At which share of Ni replaced by Pd does the lattice parameter c of CoNi3Si2Ge2 (Pm) reach 6.117 Å, within 0.020 Å? We answer this with PBE calculations in VASP 6.6.1. The choice is limited to 0, 33.3, 66.7 and 100 %. A run at a setting in between is not possible.

The first setting is 33.3 %. It gives 5.975 Å. We are below the target. To find the direction, we also run at 100 %. This gives 6.185 Å. Fit a straight line to the last two points. It predicts the target at about 78 %. So we try 66.7 %, which gives 6.117 Å. The result lies within the tolerance of the target value. We stop.